We search 14 crystals that contain aluminium for a band gap of 1.759 eV, within 0.090 eV. Each candidate needs its own calculation. These use r2SCAN+D3(BJ) in the unnamed code. Earlier calculations give the mean nearest-neighbour distance of every candidate. These values are listed below.

| candidate | mean nearest-neighbour distance (Å) |
|---|---|
| Ca2AlAgS4 (I-42m) | 2.410 |
| AlAs (wurtzite) | 2.445 |
| Hf2AlPt2Sb (I-42d) | 2.657 |
| Al4TeSeS2 (P3m1) | 2.435 |
| Li3AlGa2Se3S3 (Cm) | 2.510 |
| AlAgO2 (P6_3/mmc) | 1.959 |
| Ca2Al2Se5 (P-3m1) | 2.523 |
| GaAlP2 (Cm) | 2.355 |
| AlGa7P8 (P-4m2) | 2.351 |
| Al2Ga2GeSb2Te (C2) | 2.525 |
| Na2Al3AgO6 (C2/c) | 2.025 |
| GaAlN2 (R-3m) | 2.044 |
| ZnAl3GaCdO8 (R3m) | 1.935 |
| AlGa2Sb3 (P3m1) | 2.644 |

For crystals that contain aluminium, earlier results link two properties. A larger mean nearest-neighbour distance mostly comes with a smaller band gap. We pick candidates with this in mind.

1. The first candidate is Li3AlGa2Se3S3. Its band gap comes out as 1.202 eV.
2. The result is below the target. The next candidate should have a smaller mean nearest-neighbour distance. We take AlGa7P8, whose mean nearest-neighbour distance is 2.351 Å. It gives 1.790 eV.

This is the crystal we were looking for. The search stops here.